# Pressure as a control on the band gap of Mg2SiSnN4 (I-4)

Which pressure gives Mg2SiSnN4 (I-4) a band gap of 2.32 eV, within 0.01 eV? We answer this with PBEsol+D3(BJ) calculations in SIESTA. Before these calculations, we relax the crystal structures with PBEsol. We restrict the search to 0, 2, 4 and 8 GPa, since these are the only settings at which a run is possible.

At 0 GPa, our first run yields 2.24 eV. Our first choice is the setting at one end of the range, and the result is too low. Only one side is left to search. We continue with 2 GPa, which gives 2.32 eV. With this value inside the tolerance, the search is complete after two runs.